**Tuning the volume per atom of BaNiO2 (Cmcm) by share of Ba replaced by Sr**

This section reports on a search for the share of Ba replaced by Sr at which BaNiO2 (Cmcm) attains a volume per atom of 14.0 Å³, with a tolerance of 0.1 Å³. All runs use HSE06 in VASP. The runs are restricted to 0, 25, 50, 75 and 100 %, and no other settings are available.

The initial run was made at 0 % and produced 15.7 Å³.

The first run used the setting at one end of the range, and its value came out too high. That leaves only the settings on one side, so 50 % is tried next. It gives 14.9 Å³.

As the last step did not go far enough, though in the right direction, the next setting was 75 %. It produced 14.5 Å³.

The direction of the last step was correct, but its size was not sufficient. Proceeding further to 100 % gave 14.0 Å³.

The result is within the tolerance, so no further runs are required.